### A wanted minimum direct gap for Ga4Sb2AsP (Pm) by adjusting the strain along [100] under uniaxial stress

Calculations with r2SCAN in GPAW are used to find the strain along [100] under uniaxial stress at which the minimum direct gap of Ga4Sb2AsP (Pm) equals 0.40 eV within 0.01 eV. Only the settings -2.4, -1.2, 0, +1.2 and +2.4 % are available for calculation, and no values in between can be run.

First, 0 %: the run gives 0.56 eV. That lies above the target. To find the direction, a second run is made at −1.2 %, and it gives 0.62 eV.

Drawing a straight line through the last two results puts the target near +3.2 %. The run at +2.4 %, the nearest setting, gives 0.40 eV. Since the result is within the tolerance, the search ends.

Taken together, the runs form the sequence shown in the table below, from first to last.

```
strain (%)	minimum direct gap (eV)
0	0.56
-1.2	0.62
2.4	0.40
```